Picking out one of the crystals of space group R3m by its minimum optical phonon frequency

Here we have 14 crystals of space group R3m, and we want the one whose minimum optical phonon frequency is 26.89 cm⁻¹, within 4.00 cm⁻¹. We'll compute minimum optical phonon frequency candidate by candidate with PBEsol in the unnamed plane-wave code. For each candidate, the mean nearest-neighbour distance is already known from earlier calculations, as shown in the table.

| candidate | mean nearest-neighbour distance (Å) |
|---|---|
| Ti2SiN | 2.207 |
| V2GaC | 2.167 |
| In4CdSb4S | 2.728 |
| Zn3Cd2SeS4 | 2.379 |
| Ba2ClF3 | 2.639 |
| Si3Ge3Sn2C2 | 2.200 |
| Cd5Te2Se3 | 2.666 |
| ZnPbSeS | 2.489 |
| SrZnGaPt | 2.691 |
| Ga2In3As2P3 | 2.488 |
| Al4GaN5 | 1.898 |
| TaWMoC2 | 2.134 |
| Al4GaAs5 | 2.455 |
| Cd5TeSeS3 | 2.566 |

Looking at earlier results for crystals of space group R3m, we see that a larger mean nearest-neighbour distance usually comes with a lower minimum optical phonon frequency. That tells us where to look.

We start with Cd5TeSeS3, and its minimum optical phonon frequency comes out at 22.17 cm⁻¹.

This is too low. A crystal with a smaller mean nearest-neighbour distance is next. This is ZnPbSeS, with a mean nearest-neighbour distance of 2.489 Å. It gives 26.75 cm⁻¹.

This one meets the target of 26.89 cm⁻¹ within the tolerance, which makes it the crystal we were after.